### Finding the strain along [110] under uniaxial stress that gives Si3Sn (P-4m2) a wanted minimum direct gap

For Si3Sn (P-4m2), we look for the strain along [110] under uniaxial stress that brings the minimum direct gap to 0.454 eV, within 0.006 eV. Each setting is calculated with PBE, using VASP 6.6.1. The calculations are limited to 0, +0.75, +1.5 and +2.25 %, and no other settings are possible.

Starting at 0 %, the value comes out as 0.498 eV. First run: extreme setting, value too high. Only the settings on one side remain, so +1.5 % comes next. Result: 0.416 eV.

Drawing a straight line through the last two points puts the target near +0.80 %. We run at +0.75 %, the closest setting, and get 0.457 eV. Since this lies within the tolerance, the setting is accepted and the search ends.

The table below lists all runs described above, in the order in which they were made.

| strain (%) | minimum direct gap (eV) |
|---|---|
| 0 | 0.498 |
| 1.5 | 0.416 |
| 0.75 | 0.457 |